**Selection of a crystal of prescribed elastic constant C11 from crystals of three elements**

We search 14 crystals of three elements for one with an elastic constant C11 of 126.64 GPa within 10.00 GPa, calculating elastic constant C11 with LDA in SIESTA for one candidate at a time. The mean nearest-neighbour distance of the candidates, known from previous calculations, is listed below.

| candidate | structure | mean nearest-neighbour distance (Å) |
|---|---|---|
| ScGaSb2 | P3m1 | 2.6846 |
| BaSnO3 | cubic perovskite | 2.2262 |
| Al2InAs3 | I-4m2 | 2.4771 |
| LiCdN | half-Heusler | 2.2736 |
| CdCoO2 | P-4m2 | 1.9795 |
| CuAgI2 | P3m1 | 2.6176 |
| ZrTaC2 | P4/mmm | 2.2547 |
| AlAgTe2 | I-42d | 2.6399 |
| Zr2PC | P4/mmm | 2.4718 |
| GaInSe2 | R3m | 2.5505 |
| Zn2AsBr | P3m1 | 2.4169 |
| SnTeSe | P3m1 | 2.8919 |
| BaSnO2 | P4mm | 2.3259 |
| Li2CuSb | F-43m | 2.6834 |

Among crystals of three elements, previous calculations indicate that those with a larger mean nearest-neighbour distance mostly have a lower elastic constant C11, which is used to select the next candidate. Initial candidate: ScGaSb2, with 65.14 GPa. The result is too low. Next is a crystal with a smaller mean nearest-neighbour distance: GaInSe2, with 2.5505 Å. It gives 82.49 GPa. Linear estimate: mean nearest-neighbour distance of about 2.2093 Å. Among the remaining candidates, BaSnO3 (2.2262 Å) is nearest and yields 310.41 GPa. The last two points, taken as linear, give a mean nearest-neighbour distance of about 2.4877 Å for the target. The nearest remaining candidate, Al2InAs3 with 2.4771 Å, gives 128.09 GPa. The crystal therefore matches the target of 126.64 GPa within tolerance, after four runs.